**Finding the strain along [0001] under uniaxial stress at which CdS (wurtzite) reaches a target volume per atom**

Calculations with PBEsol in the unnamed code determine at which strain along [0001] under uniaxial stress the volume per atom of CdS (wurtzite) reaches 24.801 Å³ within 0.020 Å³. Calculations are available only at -2, -1, 0, +1 and +2 %.

Starting at 0 %, the result is 24.705 Å³. Because stretching a crystal usually gives it more volume, a value that is too low calls for +1 %. This gives 24.791 Å³. This lies within tolerance, so the search stops after two runs.